# Band gap across crystals of space group R3 and the search for a target value

The question here is which of 8 crystals of space group R3 has a band gap of 5.132 eV, within 0.100 eV. The band gap is calculated with PBEsol in VASP 6.6.1, one candidate at a time. The crystal structures were relaxed beforehand with a different method, LDA. We already know the mean atomic mass of all the candidates. They are listed here:

| candidate | mean atomic mass (u) |
|---|---|
| Cu2GeSnO6 | 41.44 |
| Al3GaO6 | 24.67 |
| Zn2GeSnO6 | 41.81 |
| ScAlGaInO6 | 35.25 |
| Cd2GeSnO6 | 51.22 |
| Mg2GeSnO6 | 33.59 |
| Ga2In2P3F3 | 51.90 |
| Ga2In2Bi3F3 | 105.30 |

In earlier results for crystals of space group R3, the ones with a higher mean atomic mass were mostly the ones whose band gap was smaller, and that guided the order of the search.

Starting with Cu2GeSnO6, the result was 0.000 eV. The value is too low, so the next choice was Al3GaO6, whose mean atomic mass is lower at 24.67 u. It came out at 5.132 eV. Since that is close enough to 5.132 eV, this crystal is the one the search was meant to find, and the search ends after two runs.